Finding the biaxial strain in the (001) plane that gives KLaSn2O6 (I-42m) its target volume per atom

At which biaxial strain in the (001) plane does the volume per atom of KLaSn2O6 (I-42m) hit 13.627 Å³, within 0.040 Å³? We find out by running MACE-MPA-0 calculations in MACE. We can run the calculations at -2, -1, 0, +1 and +2 % and at no other settings.

The first run, at -2 %, gives 13.305 Å³. So far the result is too low. We know that stretching a crystal usually gives it more volume, so that points to -1 % as the next setting. It gives 13.470 Å³. A linear estimate from the last two points puts the target near 0.0 %, so we run the closest setting, 0 %, and get 13.643 Å³. That result is within the tolerance, which wraps up the search after three runs.